### Search over pressure for a chosen mean nearest-neighbour distance in Cu2AgSn (F-43m)

This section records a search for the pressure that brings the mean nearest-neighbour distance of Cu2AgSn (F-43m) to 2.6274 Å, with a tolerance of 0.0050 Å. All runs use PBEsol in VASP. Calculations are available only at the following settings: 0, 4, 8 and 16 GPa.

Starting at 0 GPa, the result is 2.7226 Å.

It is known that pressure usually brings the atoms closer together. With the current value too high, the next run therefore uses 8 GPa and returns 2.6691 Å.

Drawing a straight line through the last two results gives about 14.2 GPa for the target. The run is made at 16 GPa, the nearest available setting, and yields 2.6283 Å.

The result agrees with the target of 2.6274 Å within the tolerance, so the search stops here.